**Finding the biaxial strain in the (001) plane that gives WMoO6 (P4mm) a chosen volume per atom**

At which biaxial strain in the (001) plane does the volume per atom of WMoO6 (P4mm) reach 13.77 Å³, within 0.02 Å³? We answer this with PBEsol calculations in VASP 6.6.1. Our calculations admit no settings other than -2.4, -1.6, -0.8 and 0 %.

The search opens with a run at −1.6 %. It yields 13.73 Å³.

So far the value is too low. Given that stretching a crystal usually gives it more volume, the search turns to −0.8 %, where the calculation yields 13.83 Å³.

No available setting meets the target of 13.77 Å³. It lies between the results for the neighbouring settings −1.6 % and −0.8 %, but both miss the tolerance. The search reports −1.6 % as the closest, with 13.73 Å³, and a linear interpolation places the target at about −1.28 %.